### Locating a target effective electron mass within crystals that contain zinc

The effective electron mass of 13 crystals that contain zinc is computed candidate by candidate at the r2SCAN level in VASP 6.6.1 until a value of 0.43 mₑ within 0.01 mₑ is obtained. For each candidate, the minimum direct gap obtained in earlier calculations is summarised in the table below.

\begin{tabular}{lrr}
\hline
candidate & structure & minimum direct gap (eV) \\
\hline
MgZnTe2 & Cm & 2.330 \\
ZnPbTe2 & P-4m2 & 1.621 \\
ZnCd2Se3 & I-4m2 & 1.181 \\
MgZn3O4 & I-42m & 1.838 \\
ZnPbS2 & R3m & 2.077 \\
Zn2CdTe3 & C222\_1 & 1.508 \\
Zn2Al3GaO8 & Cm & 2.934 \\
Zn2CdS3 & I-4m2 & 2.129 \\
Zn2SnF6 & P-62m & 3.759 \\
Zn5SeS4 & Imm2 & 2.389 \\
Mg3Zn3Cd2Te8 & Cmm2 & 1.971 \\
ZnIn4CdSe8 & C2 & 1.434 \\
Zn5SeS4 & I-4m2 & 2.443 \\
\hline
\end{tabular}

Candidates are selected on the basis that, for crystals that contain zinc, earlier results mostly link a larger minimum direct gap with a larger effective electron mass.

1. A value of 0.18 mₑ is obtained for Zn2CdS3, the first candidate.
2. A larger minimum direct gap is sought next because the value is too low, and Zn2SnF6, with a minimum direct gap of 3.759 eV, gives 0.49 mₑ.
3. Since this result is too high, a crystal with a smaller minimum direct gap is selected next: Zn2Al3GaO8, with 2.934 eV, which gives 0.33 mₑ.

The wanted crystal could not be located among the candidates examined. It is inferred from the results and the governing rule that its minimum direct gap lies between 2.934 eV and 3.759 eV, a range in which no untried candidate is found. Across the three runs performed, the closest value, 0.49 mₑ, was computed for Zn2SnF6.